To find the crystal among 10 crystals that contain aluminium whose formation energy is -2.0881 eV/atom, within 0.0400 eV/atom, the candidates were calculated one by one with VASP 6.6.1 at the PBEsol+D3(BJ) level. The following table summarises the volume per atom of each candidate as known from earlier calculations.

```
candidate           structure  volume per atom (Å³)
LiAlSe2                   R3m                  21.8
Al2In2BiAs3                Pm                  26.7
Al4SbAs3                P-43m                  23.8
GaAlN2                 Pmn2_1                  10.7
Al2TeSe                   R3m                  26.1
AlBP2                   P-4m2                  15.3
GaAlSb2                Pmn2_1                  28.0
AlSbO3       cubic perovskite                  10.1
Al4As3P                  Amm2                  21.7
Al2In4Sb5P               P3m1                  30.2
```

For crystals that contain aluminium, earlier results indicate that a larger volume per atom usually goes together with a higher formation energy. This helped in deciding which candidate to try.

The first candidate is GaAlSb2, whose formation energy comes out as -0.0312 eV/atom.

Because the last result is too high, AlSbO3 was taken next, as its volume per atom of 10.1 Å³ is smaller, and the calculation gives -2.0842 eV/atom.

That is within the tolerance, which identifies this crystal as the one being searched for.